# Which biaxial strain in the (010) plane gives Ga3InO6 (Cm) the wanted band gap

We searched for the biaxial strain in the (010) plane that gave Ga3InO6 (Cm) a band gap of 1.82 eV, within 0.01 eV. The calculations used PBE in VASP 6.6.1. Runs were possible only at -3, -2, -1 and 0 %.

The search began at −2 %, which gave 1.79 eV. The result fell short. We needed a second point, so we ran at −1 %. The value was 1.74 eV. A linear estimate put the target at about −2.6 %. The next run used −3 %, the nearest setting. Result: 1.82 eV. This was within the tolerance. The search stopped.